### Finding the biaxial strain in the (001) plane that gives BaTiO3 (Amm2) the wanted minimum direct gap

Using PBE0 in PySCF, we look for the biaxial strain in the (001) plane at which the minimum direct gap of BaTiO3 (Amm2) equals 4.52 eV to within 0.01 eV. Before the calculations, all structures were relaxed with a different method, PBEsol. Keep in mind that calculations are available only at -2.4, -1.6, -0.8 and 0 %, so the answer has to be one of these settings.

We start at 0 % and obtain 4.70 eV.
Result of the first run, at an extreme setting: too high. Settings on one side are therefore excluded, and -0.8 % is run next. It gives 4.64 eV.
The linear estimate through the last two runs is about -2.40 %. At -2.4 %, the nearest setting available, the result is 4.52 eV.
That is close enough to the target of 4.52 eV, and the search ends after three runs.